**Search over pressure for a target lattice parameter a of Si3Ge (C2/m)**

At which pressure does the lattice parameter a of Si3Ge (C2/m) reach 12.736 Å, within 0.009 Å? Tersoff calculations in LAMMPS answer this. Calculations are available only at 0, 1, 2, 3 and 4 GPa.

A first calculation at 0 GPa yields 12.866 Å.
The value so far is too high. Since pressure usually shortens the lattice parameters, the next run uses 2 GPa, which gives 12.776 Å.
The last two results, joined by a straight line, point to about 2.9 GPa. At 3 GPa, the nearest setting, the result is 12.735 Å.
With this run the target of 12.736 Å is reached within the tolerance, after three runs in all.